## Screening crystals of space group Cmc2_1 by volume per atom

Using the unnamed code with PBE, candidates from 11 crystals of space group Cmc2_1 are calculated one by one until the volume per atom matches 24.5 Å³ within 0.6 Å³.

For every candidate, the mean atomic mass is already available:

| candidate | mean atomic mass (u) |
|---|---|
| SiGe3Sn2 | 81 |
| Si2Ge3Sn | 65 |
| NbAlO4 | 31 |
| B3P2N | 18 |
| In3BN4 | 51 |
| Ti2N2O | 28 |
| AlB2P3 | 24 |
| Sc3BN4 | 25 |
| Ge2N2O | 38 |
| Li2GeO3 | 22 |
| Cd2HgS3 | 87 |

The choice is guided by earlier results for crystals of space group Cmc2_1, where a larger volume per atom is mostly found together with a higher mean atomic mass.

The first candidate is Sc3BN4, with a volume per atom of 11.6 Å³. Too low. A higher mean atomic mass is needed, so SiGe3Sn2 (81 u) is next, giving 26.9 Å³. A straight line through the last two results puts the target at a mean atomic mass of about 72 u. Among the candidates left, Si2Ge3Sn comes nearest (65 u), and it gives 24.2 Å³. Here the search ends, since this is the crystal we wanted.